Question: which of 11 crystals of three elements reaches a phonon-limited resistivity at 300 K of 38 μΩ cm, to within 1 μΩ cm? Candidates are run one after another with PBEsol in the unnamed plane-wave code. The table below lists the Fermi velocity of each candidate, as found in earlier calculations.

```
candidate         mean Fermi velocity (×10⁵ m/s)
W2SiC (P-6m2)                                4.9
CuPdSn2 (P-3m1)                             10.1
PdTeSe (P3m1)                                5.9
AlCo2W (P4/mmm)                              3.9
NiCu2Ag (I4/mmm)                             5.7
PtRhMo2 (Pmm2)                               5.3
Mo2SbP (P-6m2)                               4.7
AgAuSn2 (P-3m1)                             10.5
TaCo2Ir (P4/mmm)                             3.2
BaAlGa (P-6m2)                               2.9
MgTaPt2 (P4/mmm)                             6.5
```

Since earlier results for crystals of three elements show a higher Fermi velocity mostly going with a lower phonon-limited resistivity at 300 K, the search follows that pattern when choosing candidates.

The first candidate is MgTaPt2, with a phonon-limited resistivity at 300 K of 9 μΩ cm. The result is below the target, so the next candidate should have a lower Fermi velocity. AlCo2W, with 3.9 ×10⁵ m/s, comes out at 9 μΩ cm. Since that is too low, we pick BaAlGa, whose Fermi velocity is lower at 2.9 ×10⁵ m/s. Its result is 115 μΩ cm. Going by a linear estimate through the last two results, the target needs a Fermi velocity of about 3.6 ×10⁵ m/s. Next is TaCo2Ir, closest at 3.2 ×10⁵ m/s, which gives 13 μΩ cm. This search comes up empty. The results from four runs and the selection rule put the wanted Fermi velocity between 2.9 ×10⁵ m/s and 3.2 ×10⁵ m/s, and no remaining candidate has a value in that span. For reference, the closest was TaCo2Ir at 13 μΩ cm.